Using GPAW with local orbitals with PBE, I went through 10 crystals that contain antimony one at a time to find one with an effective electron mass of 0.708 mₑ, within 0.030 mₑ. For each candidate, the band gap from earlier calculations is as follows.

```
candidate             band gap (eV)
Al3In3SbAs2P3 (P31m)           0.30
BiSbO4 (I4_1/a)                2.17
Al3InSb4 (Amm2)                0.70
GaAlSb2 (Pmn2_1)               0.48
TaSbO5 (I4mm)                  1.56
Na4Au2SbAs (Amm2)              0.42
Ta3SbO10 (Pm)                  1.35
Al3SbAsP (P3m1)                0.58
ScAlSb2 (R3m)                  0.88
BiSb3Te5Se (Cm)                0.41
```

Past results on crystals that contain antimony point one way. A larger band gap usually comes with a larger effective electron mass, and that helps decide what to try.

I started with BiSb3Te5Se, which gives an effective electron mass of 0.136 mₑ.

That's too low, so next is a crystal with a larger band gap: Ta3SbO10, at 1.35 eV. It gives 0.965 mₑ.

The last two results, joined by a straight line, point to a band gap of about 1.06 eV. Among the candidates left, ScAlSb2 is nearest, with 0.88 eV, and gives 0.700 mₑ.

So this crystal is the one, and no further candidates need checking.